The task is to find the strain along [010] under uniaxial stress at which Fe3Co (Cmmm) has a volume per atom of 11.67 Å³, within 0.02 Å³. The calculations use PBE in VASP. The available settings are limited to -3, -1.5, 0, +1.5 and +3 %.

At 0 %, the first calculation gives 11.50 Å³.

So far the value is too low. It is known that stretching a crystal usually gives it more volume. This points to +3 % as the next setting. The result is 11.68 Å³. This is within the tolerance of the target. The search ends with two runs in total.